This search seeks the biaxial strain in the (0001) plane for which the maximum zone-centre phonon frequency without LO shift of ZrSiC2 (R3m) equals 733 cm⁻¹ within 1 cm⁻¹. All runs are PBE calculations in GPAW. Only the settings 0, +1.5, +3 and +4.5 % are available for calculation.

Starting at 0 %, the result is 746 cm⁻¹.

A value that is too high at the end of the range leaves only one direction open. This was the case for the first run. The next run used +3 %. The calculation gave 733 cm⁻¹.

This result matches the target of 733 cm⁻¹ within the tolerance. The search ends here, after two runs.